Among 10 crystals of space group Pn-3m that contain oxygen, a crystal with a volume per atom of 23.14 Å³, within 0.50 Å³, was sought. Candidates were calculated one after another with r2SCAN in VASP 6.6.1.

The known values of mean atomic mass for the candidates were:

```
candidate  mean atomic mass (u)
Hg2O                        139
Rb3LiO2                      49
LiCu3O2                      38
Li2O3                        12
Na2O                         21
Ag2O                         77
K3LiO2                       26
Y2O3                         45
Na3LiO2                      18
LiAg3O2                      60
```

Since earlier results for crystals of space group Pn-3m that contain oxygen had mostly paired a higher mean atomic mass with a larger volume per atom, this relation was used to pick the next candidate. The first candidate, Li2O3, gave a volume per atom of 8.64 Å³. A result that low called for a higher mean atomic mass. The next candidate, Hg2O, with a mean atomic mass of 139 u, gave 23.33 Å³. This was the crystal that had been looked for, and the search ended.